For ZrH (P4_2/mmc), the pressure is varied until the volume per atom equals 12.61 Å³ within 0.06 Å³. All runs use PET-OMat-S in UPET. Only the settings 0, 3, 6 and 12 GPa can be used for runs.

At 12 GPa, the first result is 11.96 Å³. The value so far is too low. Since pressure lowers the volume per atom, 6 GPa was run next. It gave 12.47 Å³.

A straight line through the last two runs reaches the target at about 4.4 GPa. The nearest available setting, 3 GPa, gives 12.76 Å³. No setting meets the target. The results for the neighbouring settings 3 GPa and 6 GPa bracket 12.61 Å³, yet both fall outside the tolerance. 6 GPa comes closest, at 12.47 Å³. A straight line between the two results reaches the target near 4.6 GPa.